I wanted to know at which pressure the lattice parameter b of WP2 (C2/m) would come to 3.145 Å, within 0.002 Å. This was worked out with PBE calculations in VASP 6.6.1. Calculations could be done only for the settings 0, 1.5, 3, 4.5 and 6 GPa, and no values between or beyond these were available.

At 0 GPa, the first calculation gave 3.189 Å. At this point the value was too high. From physics, pressure usually shortens the lattice parameters. Following this, 1.5 GPa was run next and gave 3.178 Å. From a straight line through the two most recent runs, the target lay at about 6.0 GPa. The next run was made at 6 GPa, the nearest available setting, and gave 3.146 Å. The result was within the tolerance, and the search ended here after three runs.